### Finding a crystal with a set energy above the bulk among sheets that contain lead

Among 11 sheets that contain lead, which reaches an energy above the bulk of 0.404 J/m² to within 0.010 J/m²? UPET calculations with PET-MAD-S 1.6+D3(BJ), one candidate at a time, will tell. The candidates and their mean nearest-neighbour distances, as obtained in earlier calculations:

```json
[
  {"candidate": "SnPbO2", "form": "2 layers", "mean nearest-neighbour distance (Å)": 2.2507},
  {"candidate": "CdPb3O4", "form": "2 layers", "mean nearest-neighbour distance (Å)": 2.2836},
  {"candidate": "SnPb3I8", "form": "2 layers", "mean nearest-neighbour distance (Å)": 3.2183},
  {"candidate": "ZnPbTeSe", "form": "single layer", "mean nearest-neighbour distance (Å)": 2.6793},
  {"candidate": "TiPbCl6", "form": "single layer", "mean nearest-neighbour distance (Å)": 2.4042},
  {"candidate": "SnPb3O4", "form": "2 layers", "mean nearest-neighbour distance (Å)": 2.1878},
  {"candidate": "MgPb3I8", "form": "single layer", "mean nearest-neighbour distance (Å)": 3.1101},
  {"candidate": "HgPbTe2", "form": "single layer", "mean nearest-neighbour distance (Å)": 2.8865},
  {"candidate": "PbI2", "form": "2 layers", "mean nearest-neighbour distance (Å)": 3.2412},
  {"candidate": "SiPbCS", "form": "2 layers", "mean nearest-neighbour distance (Å)": 2.0271},
  {"candidate": "ZnPbSe2", "form": "single layer", "mean nearest-neighbour distance (Å)": 2.5750}
]
```

In earlier results for sheets that contain lead, mean nearest-neighbour distances and energies above the bulk mostly move in opposite directions: a larger mean nearest-neighbour distance, a lower energy above the bulk. The selection follows this trend.

MgPb3I8 comes first and gives 0.177 J/m².

Below the target. Next is SnPbO2, whose mean nearest-neighbour distance is smaller at 2.2507 Å, with a result of 0.404 J/m².

It meets the target 0.404 J/m², and the search ends with this crystal.